Looking through crystals of three elements for the band gap we are after

We have 14 crystals of three elements. We want one with a band gap of 0.888 eV, give or take 0.200 eV. Each candidate is calculated separately with PBE0 in PySCF. One point on the geometry. The structures come from an earlier relaxation with PBE.

The mean atomic mass is available for all candidates. Here are the values:

\begin{tabular}{lr}
\hline
candidate & mean atomic mass (u) \\
\hline
GaAlP2 (P3m1) & 40 \\
Al3SbAs2 (P3m1) & 59 \\
Hg4Te3Se (P-43m) & 158 \\
Hg2TeSe (P-4m2) & 152 \\
Si3GeC4 (P-43m) & 26 \\
Cu2HgI4 (P-42m) & 119 \\
SiSnC2 (P3m1) & 43 \\
Pb2TeS (R-3m) & 144 \\
Si4Ge3Sn (Cm) & 56 \\
GeSnO4 (Cmmm) & 43 \\
In2CdSe4 (I-4) & 94 \\
AlBN2 (P3m1) & 16 \\
TaNb3P4 (Pmm2) & 73 \\
GeCO4 (F-43m) & 25 \\
\hline
\end{tabular}

Here is a rule of thumb for crystals of three elements. When the mean atomic mass is higher, the band gap is mostly smaller. Earlier results support this, and we use it to choose. Take AlBN2 first. It gives 6.323 eV. The value is above the target. Next comes a crystal with a higher mean atomic mass: Hg4Te3Se, at 158 u. Its result is 0.000 eV. Fit a line through the two latest results. It suggests a mean atomic mass of roughly 138 u. Among the rest, Pb2TeS is closest with 144 u. That gives 1.618 eV. Draw a straight line through the last two results. It puts the target at a mean atomic mass of about 150 u. Of the crystals left, Hg2TeSe comes nearest, at 152 u. It gives 0.000 eV. Look at the window first. By our rule and the results, the mean atomic mass we want sits between 144 u and 152 u. Now look at what is left to try. Nothing untried lands between those two values. The nearest result came from Pb2TeS, with 1.618 eV.